In this example we search for a value of the biaxial strain in the (001) plane. At that value, the mean nearest-neighbour distance of AlN (rock salt) should be 1.984 Å, give or take 0.004 Å. We use WC in SIESTA for every run. Only the following settings can be chosen for a run: -3.6, -2.4, -1.2 and 0 %.

Let us start with 0 %. The result is 2.031 Å. The current value is too high. Here the physics helps, since stretching a crystal usually moves its atoms apart. The next setting is therefore -1.2 %. It gives 2.007 Å.

A straight line through the two latest points crosses the target at roughly -2.4 %. So we go to -2.4 %, the nearest setting. This gives 1.982 Å. This is within the tolerance. So the search stops here.